Which of the cadmium vacancies meets a target defect formation energy

Among 15 cadmium vacancies, which one reaches a defect formation energy of 5.784 eV, within 0.200 eV? Calculations with PBE in VASP go through them one at a time. Here is the outward shift of the neighbours for each candidate, taken from earlier calculations.

| candidate | crystal structure | defect | mean outward shift of neighbours (Å) |
|---|---|---|---|
| CdHg2Te2Se | P3m1 | Cd vacancy, cell of 23 atoms | -0.1 |
| Al2Cd | I4/mmm | Cd vacancy, cell of 26 atoms | -0.1 |
| CdF2 | fluorite | Cd vacancy, cell of 23 atoms | 0.2 |
| Zn3Cd2SeS4 | R3m | Cd vacancy (site 2 of 2), cell of 29 atoms | -0.2 |
| Li2Cd4AgAu | R3m | Cd vacancy (next to 1 Ag, 1 Au and 6 Li), cell of 31 atoms | -0.2 |
| Cd2Sn3O8 | C2/m | Cd vacancy, cell of 25 atoms | 0.1 |
| Cd8TeSe7 | Cm | Cd vacancy (site 7 of 8), cell of 31 atoms | -0.1 |
| MgCdSn2O6 | R3 | Cd vacancy, cell of 39 atoms | 0.1 |
| ZnCd4Te3S2 | R3m | Cd vacancy (next to 1 S and 3 Te), cell of 29 atoms | -0.3 |
| Zn3CdO4 | P3m1 | Cd vacancy, cell of 31 atoms | 0.1 |
| MgZn3Cd2O6 | P3m1 | Cd vacancy (site 2 of 2), cell of 35 atoms | 0.1 |
| Zn2CdS3 | P3m1 | Cd vacancy (site 1 of 2), cell of 35 atoms | -0.2 |
| Zn2Cd3HgSe6 | P3m1 | Cd vacancy (site 3 of 3), cell of 35 atoms | -0.2 |
| Zn2CdTe3 | Cm | Cd vacancy (site 2 of 2), cell of 35 atoms | -0.3 |
| Cd3Te2Se | P3m1 | Cd vacancy (next to 4 Te), cell of 23 atoms | -0.2 |

Previous results for cadmium vacancies point to a simple pattern. Where the outward shift of the neighbours is larger, the defect formation energy is mostly higher as well, and the search follows that.

For the first candidate, the Cd vacancy in Zn3Cd2SeS4, the calculated defect formation energy is 3.628 eV. The result is below the target. Moving to a larger outward shift of the neighbours, we try the Cd vacancy in CdHg2Te2Se (-0.1 Å), which gives 2.351 eV. The result for the Cd vacancy in CdHg2Te2Se moved away from the target, against the rule of thumb, so outward shift of the neighbours is not all that counts. The search goes on. Since the value falls short, we turn to the Cd vacancy in CdF2, with a larger outward shift of the neighbours of 0.2 Å. The result is 7.970 eV. The result is above the target. Moving to a smaller outward shift of the neighbours, we try the Cd vacancy in Cd2Sn3O8 (0.1 Å), which gives 5.679 eV. This crystal meets the target, so the search is done.